Problem: which of 10 crystals of space group R-3m that contain nitrogen has a Fermi velocity of 6.24 ×10⁵ m/s, to within 0.30 ×10⁵ m/s? We calculate the Fermi velocity with PBEsol in SIESTA, one candidate at a time.

From earlier calculations we have the following values of mean nearest-neighbour distance for the candidates.

```
candidate,mean nearest-neighbour distance (Å)
YHfN2,2.294
ZrTiN2,2.185
Ca2N,2.402
ZrWN2,2.201
CdSiN2,1.806
Hf2CN,2.278
Mn2HN,1.944
ZrCrN2,2.134
CdGeN2,1.884
HfTiN2,2.174
```

For crystals of space group R-3m that contain nitrogen, earlier results suggest a simple rule: a larger mean nearest-neighbour distance usually means a higher Fermi velocity. We let this rule steer the search.

We start with HfTiN2 and obtain 6.69 ×10⁵ m/s.

The value exceeds the target, so Mn2HN, with a smaller mean nearest-neighbour distance of 1.944 Å, comes next and gives 3.05 ×10⁵ m/s.

A linear estimate from the last two points suggests a mean nearest-neighbour distance near 2.146 Å. The closest remaining candidate is ZrCrN2, at 2.134 Å, which gives 6.38 ×10⁵ m/s.

This crystal matches the target of 6.24 ×10⁵ m/s, and the search ends after three runs.